At what biaxial strain in the (001) plane does the band gap of Ba2LaNbO6 (C2/m) reach 3.087 eV, within 0.007 eV? This is determined by calculations with PBEsol in the unnamed plane-wave code. The runs are restricted to the settings -3.6, -2.4, -1.2 and 0 %. Intermediate values cannot be computed.

A first run is made at 0 %. It gives 3.127 eV. Since the first run was made at an extreme setting and returned a value that was too high, the search can continue in one direction only. The next run used -1.2 % and gave 3.085 eV. The result lies within the tolerance of the target value, so the search is complete after two runs. An interpolation between the runs places the exact target of 3.087 eV at about -1.14 %.